### Choosing strain along [001] under uniaxial stress to set the volume per atom of HfTi4N5 (I4/m)

Using MACE-MPA-0 in MACE 0.3.16, I look for the strain along [001] under uniaxial stress at which HfTi4N5 (I4/m) reaches a volume per atom of 10.069 Å³, within 0.009 Å³. The settings I can compute are limited to 0, +1, +2 and +3 %.

My first run is at +2 %. It gives 10.192 Å³. So far the result is too high. Because stretching a crystal usually gives it more volume, the next run used 0 %. It gives 10.067 Å³. It matches the target of 10.069 Å³ within the tolerance. Search complete.